**Matching a prescribed defect formation energy within a set of point defects in crystals that contain nitrogen**

Which of 13 point defects in crystals that contain nitrogen has a defect formation energy of 1.3 eV, within 0.2 eV? We calculate defect formation energy for one candidate at a time, at the PET-OMAD-S level with UPET. The table below lists the outward shift of the neighbours of each candidate, known from earlier calculations.

| candidate | crystal structure | defect | mean outward shift of neighbours (Å) |
|---|---|---|---|
| HfTiN2 | P4/mmm | Ti vacancy, cell of 31 atoms | 0.084 |
| B4AsN3 | Pmm2 | As vacancy, cell of 31 atoms | -0.123 |
| ZrN | NiAs type | Zr vacancy, +0.8% biaxial strain in the (0001) plane, cell of 35 atoms | 0.127 |
| TaNb2N3 | P-6m2 | Nb-on-Ta antisite, cell of 24 atoms | 0.014 |
| Hf3CN2 | P-3m1 | Hf vacancy (next to 6 N), cell of 23 atoms | 0.106 |
| Hf2Ti2NbN5 | R3m | Hf-on-Nb antisite, cell of 40 atoms | -0.009 |
| TiWN2 | P3m1 | W vacancy (site 1 of 2), cell of 31 atoms | -0.007 |
| Zr4Al2CN | P-3m1 | C-on-N antisite, cell of 32 atoms | 0.008 |
| Ti5CN4 | C2/m | Ti vacancy (next to 1 C and 5 N), cell of 29 atoms | 0.060 |
| Ta2Nb3N5 | P-6m2 | Nb vacancy (site 1 of 2), cell of 39 atoms | 0.079 |
| HfTi3CN | Amm2 | C-on-N antisite, cell of 24 atoms | 0.020 |
| Ga4As3N | P-43m | As-on-Ga antisite, cell of 32 atoms | 0.502 |
| TaRuN | P4/nmm | Ru vacancy, cell of 23 atoms | -0.018 |

Among point defects in crystals that contain nitrogen, a larger outward shift of the neighbours has mostly gone with a higher defect formation energy in earlier results. The choice of candidates follows this trend.

Starting with the Ti vacancy in HfTiN2 yields 2.7 eV.

Since the value is too high, the Ru vacancy in TaRuN is tried next, having a smaller outward shift of the neighbours of -0.018 Å. It yields 1.2 eV.

This crystal is the one sought, and the search ends after two runs.